We're searching for the share of O replaced by N that gives Zr2TiGeO8 (Cm) a gap between filled and empty levels of 0.01 eV, plus or minus 0.10 eV, by running PBEsol in Quantum ESPRESSO 7.5 at several settings. Runs exist for 0, 4.17, 6.25 and 12.5 %. Those are the only settings we can pick from.

At 4.17 %, the first calculation comes out at 0.49 eV. That's too high, but one run doesn't tell us which way to go, so we try 6.25 % next. It gives 0.43 eV. That went the right way without reaching the target. Going further, to 12.5 %, gives 0.06 eV. This result is within the tolerance, which ends the search.